Which share of Sb replaced by As brings GaAlSb2 (R3m) to the desired mean nearest-neighbour distance

The task was to determine the share of Sb replaced by As that brings the mean nearest-neighbour distance of GaAlSb2 (R3m) to 2.6288 Å within 0.0100 Å. I used PBEsol in VASP for this. Please keep in mind that the runs are restricted to 0, 12.5, 50, 75 and 100 %.

The starting point was 100 %, where the result was 2.4552 Å.

50 % was tried next, because the first run, made at the end of the range of settings, gave a value that was too low and left candidates on one side only. It gave 2.5264 Å.

That moved in the right direction but fell short, so the next run was further on, at 12.5 %, giving 2.5976 Å.

The value moved toward the target without reaching it. Continuing in the same direction, the run at 0 % gave 2.6546 Å.

The search ends without a suitable setting. Between the neighbouring settings 0 % and 12.5 %, the results enclose 2.6288 Å, yet both fall outside the tolerance. The nearest is 0 %, at 2.6546 Å, and linear interpolation places the target at roughly 6 %.